Dependence of the band gap of SiO2 (P6_222) on biaxial strain in the (10-10) plane

This search determines the biaxial strain in the (10-10) plane that brings the band gap of SiO2 (P6_222) to 6.209 eV (tolerance 0.030 eV). Each run is a PBE calculation in CP2K. Runs are available only at -3, -1.5, 0, +1.5 and +3 %.

Run 1 at 0 %: 6.135 eV. Too low, but one run gives no direction. A second run at +3 % yields 5.658 eV.

Reversing direction, the run at -1.5 % gives 6.266 eV. The search ends without a match. Results for -1.5 % and 0 %, adjacent settings, lie on either side of 6.209 eV, both outside the tolerance. The nearest is -1.5 % at 6.266 eV. Interpolating linearly gives about -0.8 %.

The following table gives every run in the sequence in which it was carried out.

```
strain (%),band gap (eV)
0,6.135
3,5.658
-1.5,6.266
```